The target is a density of 8.14 g/cm³ ± 0.01 g/cm³ for NbN (rock salt). The pressure is varied and each setting is evaluated with r2SCAN in VASP 6.6.1. Calculations are available only at the following settings: 0, 1.5, 3 and 4.5 GPa.

The search starts at 0 GPa, giving 8.06 g/cm³. The current value is too low. Since pressure raises the density, the next run uses 3 GPa and gives 8.13 g/cm³. This agrees with the target within the tolerance. The search ends after two runs.